The task is to find the pressure at which Sn (Pm-3m) has a lattice parameter a of 2.92 Å, to within 0.01 Å. The answer is sought through PBEsol calculations in Quantum ESPRESSO. The available runs are limited to the settings 0, 2, 4 and 8 GPa.

The first calculation, at 0 GPa, yields 3.03 Å.

The value so far is too high. Since pressure usually shortens the lattice parameters, the next setting is 2 GPa, which gives 3.00 Å.

Drawing a straight line through the two latest results gives roughly 7.3 GPa. The run is made at 8 GPa, the nearest available, and returns 2.92 Å.

That result lies within the tolerance, and the search is complete.